For Si3Sn7 (Imm2), we look for the biaxial strain in the (001) plane at which the in-plane stress comes to 0.6 GPa, allowing a deviation of 0.1 GPa. Each run uses PET-OMAD-S in UPET. Calculations are available only at the following settings: -2, -1, +1 and +2 %.

To start, we try -2 %, which gives -1.3 GPa. The value so far is too low. Because more stretching needs more tensile stress, the next setting should lie on the side this indicates, so we try -1 %. It gives -0.7 GPa.

Fitting a straight line to the last two results puts the target at roughly +1.2 %. Running at +1 %, the nearest setting, gives 0.6 GPa. With this result inside the tolerance, the search ends after three runs.

Each run described so far appears in the following table, in order of execution.

```
strain (%)  in-plane stress (GPa)
-2                           -1.3
-1                           -0.7
1                             0.6
```